GaCo (CsCl type): setting the density by share of Ga replaced by Al

This brief seeks the share of Ga replaced by Al that brings the density of GaCo (CsCl type) to 7.79 g/cm³ within 0.10 g/cm³, using r2SCAN in the unnamed plane-wave code. The available settings are limited to 0, 25, 50, 75 and 100 %.

First run: 8.57 g/cm³ at 25 %. This is too high, and one run does not show which way to move, so a second run is made at 50 %. It gives 7.83 g/cm³. That is close enough to 7.79 g/cm³, and the search finishes here.